**Screening point defects in crystals that contain selenium for a target change in volume per atom**

The goal was to identify which of 13 point defects in crystals that contain selenium has a change in volume per atom of -1.4 % to within 0.2 %. For this purpose, the change in volume per atom was calculated with PBE+D3(BJ) in VASP, one candidate after another.

Earlier calculations provide the distance to the site's neighbours for each candidate, and these values are collected in the following table.

| candidate | crystal structure | defect | mean distance to neighbours (Å) |
|---|---|---|---|
| Sb2SeSI2 | Pmc2_1 | Bi-doped, cell of 24 atoms | 3.009 |
| GaInSe2 | P-3m1 | Zn-doped, cell of 32 atoms | 2.459 |
| TaBiSe4 | P-6m2 | Mg-doped, −1.5% biaxial strain in the (0001) plane, cell of 24 atoms | 2.656 |
| WMo3Te4Se4 | P3m1 | Bi-doped, cell of 36 atoms | 2.876 |
| ZrTiSe2S2 | P3m1 | 25% As | 2.639 |
| TiMoSe4 | P-6m2 | In-doped, cell of 24 atoms | 2.710 |
| BiSb3Se6 | R3m | 4.17% P | 2.720 |
| Re2SeS3 | Pm | P-doped, cell of 24 atoms | 2.483 |
| NbWTe2Se2 | P3m1 | P-doped, cell of 24 atoms | 2.425 |
| HfSnTeSe3 | P3m1 | 3.7% Cl | 2.820 |
| Al4Se3S | P3m1 | 25% Sn | 2.663 |
| WMoTeSe3 | P3m1 | P-doped, cell of 24 atoms | 2.401 |
| W3MoTe2Se6 | Pmm2 | As-doped, cell of 24 atoms | 2.564 |

Earlier results for point defects in crystals that contain selenium link a larger distance to the site's neighbours to a larger change in volume per atom in most cases, and this tendency served as a guide in choosing among them. We began with Mg-doped TaBiSe4, for which the calculation yields -0.3 %. The value exceeds the target, and we therefore selected As-doped W3MoTe2Se6, whose distance to the site's neighbours of 2.564 Å is smaller. Its calculation gives -0.6 %. This is above the target, so we turned to a crystal with a smaller distance to the site's neighbours, namely P-doped Re2SeS3 (2.483 Å), which gives -1.2 %. Its value matches the target of -1.4 % within the tolerance, so this is the crystal that was sought.